The search covers 10 films that contain selenium, with a target electron affinity of 4.32 eV and a tolerance of 0.06 eV. The electron affinity of one candidate at a time is calculated with r2SCAN in the unnamed code.

The table lists the band gap of the candidates, as obtained in earlier calculations.

```
candidate	crystal structure	film	band gap (eV)
BeAg2SnSe4(100)	I-4	8.8 Å	1.18
GeSnSeS(11-20)	R3m	8.0 Å	1.10
ZnCdSeS(11-20)	R3m	10.0 Å	1.98
Cd5TeSeS3(11-20)	R3m	8.5 Å	1.80
Mg2CdSeS2(010)	Cmc2_1	3.6 Å	3.52
Hg2SeS(11-20)	P3m1	6.4 Å	1.32
CdHgTeSe(11-20)	P3m1	4.6 Å	2.07
MgSe(11-20)	–	8 Å, Se at the surface	3.54
InHgPSe(11-20)	R3m	8.4 Å	1.38
ThSeO(100)	P4/nmm	10.0 Å	1.83
```

As a guide, earlier data on films that contain selenium show that the electron affinity is mostly smaller for those whose band gap is larger.

The search starts with Cd5TeSeS3(11-20), which gives 4.10 eV.

Since the value falls short of the target, a crystal with a smaller band gap is chosen next. This is Hg2SeS(11-20), at 1.32 eV, which gives 4.53 eV.

A linear estimate based on the last two results points to a band gap of about 1.55 eV, and InHgPSe(11-20), the nearest remaining candidate at 1.38 eV, yields 4.29 eV.

This matches the target within the tolerance, so this crystal is the one sought.